### Selection of a crystal by ionisation energy from films that contain nitrogen

This search looked for a crystal among 13 films that contain nitrogen whose ionisation energy came to 6.122 eV within 0.100 eV, calculating each candidate in turn with PBEsol in GPAW. The mean nearest-neighbour distance of each candidate was known from earlier calculations and is listed in the table below.

<table>
<tr><th>candidate</th><th>crystal structure</th><th>film</th><th>mean nearest-neighbour distance (Å)</th></tr>
<tr><td>YN(001)</td><td>rock salt</td><td>12.1 Å</td><td>2.3497</td></tr>
<tr><td>BN(110)</td><td>zinc blende</td><td>3.8 Å</td><td>1.4823</td></tr>
<tr><td>YNbSN2(11-20)</td><td>P-6m2</td><td>5.5 Å</td><td>2.1009</td></tr>
<tr><td>B2PN(11-20)</td><td>R3m</td><td>8.7 Å</td><td>1.6314</td></tr>
<tr><td>TiSiN2O(010)</td><td>Cc</td><td>8.7 Å</td><td>1.7007</td></tr>
<tr><td>Sc3Al2N5(001)</td><td>–</td><td>11 Å, Al at the surface</td><td>2.1003</td></tr>
<tr><td>RbC2N3(100)</td><td>Pbcm</td><td>8.6 Å</td><td>1.4862</td></tr>
<tr><td>NaNO2(010)</td><td>Imm2</td><td>13.6 Å</td><td>1.5446</td></tr>
<tr><td>Ca3AsN(001)</td><td>Pnma</td><td>10.0 Å</td><td>2.4518</td></tr>
<tr><td>Ge3N4(0001)</td><td>P6_3/m</td><td>4.6 Å</td><td>1.8039</td></tr>
<tr><td>SiGeN2O(010)</td><td>Cc</td><td>8.5 Å</td><td>1.6949</td></tr>
<tr><td>Al2PN(11-20)</td><td>R3m</td><td>5.2 Å</td><td>1.9742</td></tr>
<tr><td>Al3AsPN(11-20)</td><td>P3m1</td><td>7.3 Å</td><td>2.1129</td></tr>
</table>

The choice of candidates followed earlier results for films that contain nitrogen, in which a larger mean nearest-neighbour distance mostly came with a lower ionisation energy.

The search started with BN(110), for which the result was 6.282 eV. This was too high, so a crystal with a larger mean nearest-neighbour distance came next: NaNO2(010), with 1.5446 Å. It gave 6.190 eV. This was the crystal that had been looked for, and the search ended.